Which pressure puts the mean nearest-neighbour distance of CaGeH2O4 (I-42d) at 1.426 Å, within 0.001 Å? Calculations with PBEsol in GPAW settle it. Runs are only available at 0, 3, 6 and 9 GPa.

I started at 0 GPa and got 1.435 Å. The value is too high, and since pressure usually brings the atoms closer together, the next run uses 6 GPa. It gives 1.419 Å. Drawing a straight line through the last two results gives about 3.4 GPa. At 3 GPa, the closest setting, the result is 1.426 Å. That is within the tolerance, so the search stops here.

Every run above is in the table below, in the order it was made.

<table>
<tr><th>pressure (GPa)</th><th>mean nearest-neighbour distance (Å)</th></tr>
<tr><td>0</td><td>1.435</td></tr>
<tr><td>6</td><td>1.419</td></tr>
<tr><td>3</td><td>1.426</td></tr>
</table>